Looking through crystals of three elements for a target Young's modulus

The goal here is to find, among 9 crystals of three elements, a crystal with a Young's modulus of 357.2 GPa, within 6.0 GPa. Each candidate is calculated separately with SevenNet-0 in SevenNet. The volume per atom of each candidate is known from earlier calculations and is listed below.

| candidate | structure | volume per atom (Å³) |
|---|---|---|
| RbNa3F4 | Pm-3m | 16.4 |
| InNi3Sn3 | Cm | 18.3 |
| WMo2N3 | C2/m | 10.3 |
| GeSn4C3 | P-43m | 18.8 |
| HfWO4 | P4/mmm | 10.9 |
| Ag2PdSn | Pm | 18.4 |
| AlIn3O6 | R32 | 12.1 |
| TaMoC2 | P4/mmm | 10.9 |
| FeNi6Pt | P4/mmm | 11.5 |

The choice of candidate is guided by earlier results for crystals of three elements, in which a larger volume per atom mostly came with a lower Young's modulus. First, we calculate InNi3Sn3. The result is 59.0 GPa. Since the result is below the target, we look for a smaller volume per atom. WMo2N3, at 10.3 Å³, gives 360.2 GPa. The search ends here, as this crystal matches what we were looking for.